### Screening of crystals that contain zirconium for a target shear modulus

This section searches 12 crystals that contain zirconium for a shear modulus of 162.6 GPa within 5.0 GPa, calculating one candidate at a time with PET-OMat-S in UPET.

From earlier calculations, the formation energy of the candidates is as follows.

```
candidate    structure  formation energy (eV/atom)
ZrHfTa2Si4          Pm                      -0.655
ZrTi2Nb2N5         R3m                      -1.426
ZrSi3Ge2N8        R-3m                      -0.609
ZrVC2            P-6m2                      -0.337
ZrTiW2Si4         Pmm2                      -0.247
Zr3HfC3N           R3m                      -1.198
Zr2TaNbC2N2         Pm                      -1.133
YZrPt4           F-43m                      -0.937
ZrNb2PdSi4          Pm                      -0.511
ScZr5GaTe2        Amm2                      -0.621
ZrSi5Ge4C2          Cm                       0.134
ZrHf2VN4          Cmmm                      -1.587
```

Within crystals that contain zirconium, those with a higher formation energy have in earlier results mostly shown a lower shear modulus. The next candidate is chosen with this in mind. Zr2TaNbC2N2 is calculated first and gives 147.8 GPa. This is too low, so a crystal with a lower formation energy is taken next: Zr3HfC3N, with a formation energy of -1.198 eV/atom. It gives 162.1 GPa. This is the crystal that was looked for, and the search stops here.